Which of 14 crystals that contain zirconium has a volume per atom of 24.19 Å³, within 0.50 Å³? The volume per atom is calculated for one candidate at a time, with revTPSS in VASP 6.6.1. The candidates and their known mean atomic masses are listed below.

```
candidate     structure  mean atomic mass (u)
ZrIr2MoSi2       Pmc2_1                104.63
ZrTe               Pnma                109.41
ZrMoN2           P4/mmm                 53.80
ZrTaSiC             R3m                 78.07
ZrRuAs            P-62m                 89.07
ZrTe          NiAs type                109.41
ZrHf3O8           P-42m                 62.89
ZrSiO4             Cmmm                 30.55
ZrO2             rutile                 41.07
ZrHfTi2O8           I-4                 41.12
ZrAl3        Cu3Au type                 43.04
Ba2ZrPbO6         Fm-3m                 66.91
ZrTe        zinc blende                109.41
ZrHf2TiO8         I-42m                 52.01
```

We choose candidates using a trend in earlier results for crystals that contain zirconium. In these, the volume per atom is mostly larger when the mean atomic mass is higher.

The search begins with ZrHf2TiO8. Its volume per atom is 10.94 Å³.

The result is below the target. The next choice is ZrTe (Pnma), with a higher mean atomic mass of 109.41 u. It gives 24.07 Å³.

This crystal meets the target. The search took two runs.